# The biaxial strain in the (0001) plane needed for a target volume per atom in SrMg2N2 (P-3m1)

The question for this entry: at which biaxial strain in the (0001) plane does the volume per atom of SrMg2N2 (P-3m1) reach 14.550 Å³, within 0.020 Å³? We answer it with PBEsol calculations in Quantum ESPRESSO. Calculations can be done at -0.8, 0, +0.8 and +1.6 %, and at no other setting.

Our first setting is 0 %. It gives 14.225 Å³. The value so far is too low. Since stretching a crystal usually gives it more volume, the next setting to try is +0.8 %, which gives 14.388 Å³. A straight line through the last two runs reaches the target at about +1.60 %. The nearest setting we can use is +1.6 %, and it gives 14.551 Å³. That is within the tolerance, so the search ends here.